Search over share of Ge replaced by Si for a set lattice parameter a in GeO2 (rutile)

Runs with PBEsol in Quantum ESPRESSO are used to pin down the share of Ge replaced by Si at which the lattice parameter a of GeO2 (rutile) equals 4.4255 Å, to within 0.0100 Å. Worth bearing in mind that runs are limited to 0, 25, 50, 75 and 100 %.

A first calculation at 25 % comes out at 4.3728 Å. Too low so far. A second run at 75 % is needed to see which way to move. Result: 4.2559 Å. Drawing a straight line through the last two points puts the target near 2 %. We run the nearest available setting, 0 %, and get 4.4305 Å. That is near enough to 4.4255 Å. Search finished after three runs.